To find the crystal among 14 crystals of the Cu3Au type whose density is 5.05 g/cm³, within 0.20 g/cm³, the candidates were calculated one by one with VASP 6.6.1 at the PBE level.

Since the mean atomic mass is already available for every candidate, it is given in the following table.

```
candidate  mean atomic mass (u)
Ge3Se                        74
SnSe3                        89
BTe3                         98
ZnO3                         28
NbSb3                       115
FeC3                         23
CsMg3                        51
Ti3Se                        56
Y3As                         85
HgRe3                       190
AgO3                         39
Cd3C                         87
OsSb3                       139
Cu3Se                        67
```

For crystals of the Cu3Au type, earlier results indicate that a higher mean atomic mass usually goes together with a higher density. This helped in deciding which candidate to try. The first calculation was done for HgRe3, and the result is 19.84 g/cm³. The value is above the target, so the search moves to a candidate with a lower mean atomic mass. This is FeC3, whose mean atomic mass is 23 u, and it gives 5.18 g/cm³. That is within the tolerance, which identifies this crystal as the one being searched for.